The aim is to find the share of Si replaced by Pb at which Si3GeSnC3 (Cm) attains a lattice parameter b of 6.89 Å (tolerance 0.04 Å). Calculations with PBEsol in GPAW are used to answer this. The runs were restricted to 0, 33.3, 66.7 and 100 %, and no other settings can be evaluated.

The run at 100 % returns 7.73 Å. An extreme setting was used for the first run, and the resulting value exceeded the target. The remaining settings all lie on one side of it. Of these, 33.3 % came next and gave 7.22 Å. Moving further in the same direction, the next run is made at 0 %, with the result 6.88 Å. The target is thereby reached within the tolerance, which ends the search after a total of three runs. An interpolation between the runs places the exact value of 6.89 Å at approximately 1.0 %.